# Screening crystals of space group Pm for a target band gap

The search covers 10 crystals of space group Pm. The target is a band gap of 1.742 eV with a tolerance of 0.100 eV, and each candidate is calculated singly with HSE06@PBE in GPAW. Before these calculations, all structures had been relaxed with PBEsol.

The mean atomic mass is already known for every candidate. The table below lists it.

| candidate | mean atomic mass (u) |
|---|---|
| Mg3Cd5O8 | 47.68 |
| Ga4TeSeS2 | 68.70 |
| MgZn3O4 | 35.56 |
| Ga5In3P8 | 58.80 |
| Mg3Zn4CdO8 | 35.93 |
| AlGa5P6 | 46.79 |
| AlGaIn2Sb4 | 101.67 |
| Na2PNO6 | 18.70 |
| Li4H8I3ClO4 | 25.80 |
| Zn3CdSO3 | 48.58 |

Earlier results for crystals of space group Pm show that the mean atomic mass and the band gap mostly move in opposite directions. This trend guides the choice of candidates.

The first candidate is Na2PNO6. Its band gap comes out as 5.203 eV.

The target lies below this value. The next crystal should have a higher mean atomic mass, and Ga4TeSeS2, at 68.70 u, is chosen. Its result is 1.957 eV.

The result is above the target. Moving to a higher mean atomic mass leads to AlGaIn2Sb4, whose mean atomic mass is 101.67 u. The calculation gives 0.748 eV.

The search ends without a match. The results so far and the rule that guided the search put the mean atomic mass of the wanted crystal between 68.70 u and 101.67 u. None of the untried candidates falls in that range. The closest result was that of Ga4TeSeS2, at 1.957 eV.